Goal: the pressure where AlNiCu (Imma)'s volume per atom comes to 12.16 Å³, within 0.02 Å³. Calculations are done with r2SCAN in the unnamed code. We can run the calculation at 0, 1.5, 3, 4.5 and 6 GPa only.

The calculation at 0 GPa comes first. It gives 12.27 Å³. The result is too high. Recall that pressure lowers the volume per atom. We therefore try 1.5 GPa and get 12.16 Å³. That is close enough. The search took two runs.